Question: at which share of In replaced by B does the shear modulus of InAs (zinc blende) reach 33 GPa, within 3 GPa? I answer it with PBEsol calculations in Quantum ESPRESSO 7.5. My calculations are restricted to 0, 25, 50, 75 and 100 %, so the answer has to come from those runs.

At 100 % the first run gives 128 GPa. My first run was at one end of the range of settings, and its value came out too high. That leaves only settings on one side, so I ran 75 % next. It gives 65 GPa.

The step went the right way but fell short. At 50 %, further on, I get 43 GPa. Still short of the target in the same direction, so next is 25 %. Result: 33 GPa. That is inside the tolerance, and I need no further runs.